We want to find the strain along [100] under uniaxial stress at which BaZr3Pb2O9 (Amm2) has a volume per atom of 14.63 Å³, within 0.01 Å³. The runs are done with PBEsol in VASP 6.6.1. Keep in mind that calculations are available only at 0, +1, +2 and +3 %, so the answer has to be one of these settings.

A first run at 0 % gives 14.56 Å³. So far the result is too low. Recall that stretching a crystal usually gives it more volume. Following that, we try +1 % next and obtain 14.63 Å³. The result lies within the tolerance, and we are done.